**Minimum direct gap of CsPH2O4 (P2_1) as a function of biaxial strain in the (001) plane**

PBEsol calculations with VASP locate the biaxial strain in the (001) plane giving CsPH2O4 (P2_1) a minimum direct gap of 5.492 eV (tolerance 0.005 eV). Calculations are available only at -2.4, -1.6, -0.8 and 0 %.

The run at 0 % returns 5.417 eV.

An end setting was tried first, and its result fell below the target. Settings on one side are left, so -0.8 % is run next, yielding 5.459 eV.

Linear estimation puts the target at about -1.43 %. The nearest setting available is -1.6 %, giving 5.492 eV.

This satisfies the tolerance, and the search is complete after three runs.